Calculations with rVV10, run in VASP 6.6.1, are used to find the pressure that brings the lattice parameter b of AlB3N4 (Amm2) to 12.769 Å, allowing 0.020 Å either way. Any answer has to come from a short list, since runs are available at 0.5, 1, 1.5 and 2 GPa and nowhere in between.

The opening run is made at 1.5 GPa and returns 12.638 Å. Because pressure usually shortens the lattice parameters, a value that is too low points towards 0.5 GPa. Running that setting yields 12.922 Å.

The linear estimate from the two latest runs is about 1.04 GPa. Running at 1 GPa, the nearest possible setting, gives 12.771 Å. That lies within the tolerance, and no further runs are needed.